At which biaxial strain in the (0001) plane does the mean nearest-neighbour distance of NaLiS2 (P6_3/mmc) reach 2.477 Å, within 0.001 Å? We answer this with PBE calculations in CP2K. Runs are restricted to 0, +0.75, +1.5 and +2.25 %, and no other settings can be requested.

We start at 0 % and obtain 2.462 Å. So far the result is too low. It is known that stretching a crystal usually moves its atoms apart, so +1.5 % is the next setting to try. It gives 2.477 Å. This is within the tolerance, so the search ends.